Using MACE 0.3.16 and MACE-MPA-0, the longitudinal speed of sound is calculated for candidates from a set of 12 crystals that contain lead, one at a time, until a value within 0.100 km/s of 5.246 km/s is found.

Known values of mean atomic mass for all candidates:

```json
[
  {"candidate": "HfPbO3 (P4/mbm)", "mean atomic mass (u)": 86.7},
  {"candidate": "Ba2HfPbO6 (Fm-3m)", "mean atomic mass (u)": 75.6},
  {"candidate": "BaSn2PbO6 (P4/mmm)", "mean atomic mass (u)": 67.8},
  {"candidate": "Ca2TiPbO6 (P4/mmm)", "mean atomic mass (u)": 43.1},
  {"candidate": "YPbPTe (P4/mmm)", "mean atomic mass (u)": 113.7},
  {"candidate": "Si5Ge2PbC4 (R3)", "mean atomic mass (u)": 45.1},
  {"candidate": "Ba3HfPb2O9 (P4/mmm)", "mean atomic mass (u)": 76.6},
  {"candidate": "Sr2HfPbO6 (P4/m)", "mean atomic mass (u)": 65.7},
  {"candidate": "ZnPb3Se2S2 (Cm)", "mean atomic mass (u)": 113.6},
  {"candidate": "TiRuPb2O6 (P4/mmm)", "mean atomic mass (u)": 65.9},
  {"candidate": "Hf2SnPbO6 (P4/mmm)", "mean atomic mass (u)": 77.9},
  {"candidate": "Mg3PbTe2Se2 (Cm)", "mean atomic mass (u)": 86.7}
]
```

Selection rule, valid for crystals that contain lead: a higher mean atomic mass mostly indicates a lower longitudinal speed of sound, according to earlier results.

1. Starting with BaSn2PbO6, the calculation yields a longitudinal speed of sound of 5.555 km/s.
2. Above target. Selecting a higher mean atomic mass: Ba2HfPbO6, mean atomic mass 75.6 u, result 5.380 km/s.
3. Assuming a linear relation between the last two points gives 81.6 u. The remaining candidate closest to this in mean atomic mass is Hf2SnPbO6 (77.9 u). Its value is 5.504 km/s.
4. The value for Hf2SnPbO6 deviates from the trend expected from its mean atomic mass. Factors other than mean atomic mass evidently contribute. The search goes on. To lower the result, HfPbO3 is chosen, whose mean atomic mass is higher (86.7 u). Its value is 5.250 km/s.

This crystal is the one sought, and the search ends.